We are looking for a crystal among 8 sheets that contain tellurium whose electron affinity is 5.3 eV, give or take 0.1 eV. Each candidate is calculated separately with PBEsol+D3 in GPAW. We did not relax the structures with the same method. They had already been relaxed with r2SCAN+D3(BJ). For each candidate, the band gap is known from previous calculations:

```
candidate            form  band gap (eV)
In2TeSe          2 layers          0.782
Sn3TeSe8         2 layers          0.244
Bi2Sb2Te5Se      3 layers          0.294
GaTe         single layer          1.487
In2Te5           2 layers          0.902
Sb4Te5Se         2 layers          0.338
GaIn5Te3Se3  single layer          1.437
BiSbTeSe2    single layer          0.829
```

Within sheets that contain tellurium, earlier results link the two properties. Crystals with a larger band gap mostly have a smaller electron affinity, and we pick the next candidate with this in mind. The first candidate is GaIn5Te3Se3, and its electron affinity comes out as 4.2 eV. The value is below the target, so we go to a smaller band gap. Sb4Te5Se, with 0.338 eV, gives 4.5 eV. We are below the target. The next crystal, Sn3TeSe8, has a smaller band gap (0.244 eV) and gives 5.3 eV. This is the crystal we were looking for, so the search stops here.